### Locating a target lattice parameter a among crystals with the zinc-blende structure

Calculations with r2SCAN+D3(BJ) in VASP, made for one candidate at a time, are to find which of 12 crystals with the zinc-blende structure has a lattice parameter a of 6.4674 Å, within 0.0600 Å.

The candidates and their known mean atomic masses are as follows.

```
candidate  mean atomic mass (u)
AsTe                     101.26
HgSe                     139.78
GaTe                      98.66
CdSe                      95.69
GaP                       50.35
BeSe                      43.99
ZnTe                      96.49
SnC                       65.36
HgS                      116.33
CdTe                     120.00
HgTe                     164.09
CuI                       95.22
```

Since earlier results for crystals with the zinc-blende structure mostly pair a higher mean atomic mass with a larger lattice parameter a, the candidates are chosen accordingly. The search starts with CdSe, which gives 6.1057 Å. Since the value is too low, CdTe is chosen next for its higher mean atomic mass of 120.00 u. It yields 6.5223 Å. With this result the search is complete after two runs, and this crystal is the one sought.